The biaxial strain in the (10-10) plane at which Ba2LaTaO6 (R-3) reaches a given in-plane stress

To find the biaxial strain in the (10-10) plane at which Ba2LaTaO6 (R-3) has an in-plane stress of -2.22 GPa (within 0.40 GPa), calculations were run with MACE-MPA-0 using MACE 0.3.16. Within this data set, results can only be looked up at -2.4, -1.2, +1.2 and +2.4 %.

The search starts at +2.4 %, where the result is 3.74 GPa. The value so far is too high. Since more stretching needs more tensile stress, the next run uses +1.2 %, which gives 1.82 GPa.

Following a straight line through the two most recent runs, the target would be met at roughly -1.3 %. At -1.2 %, the nearest setting, the result is -1.95 GPa. Since this falls within the tolerance, the search is complete.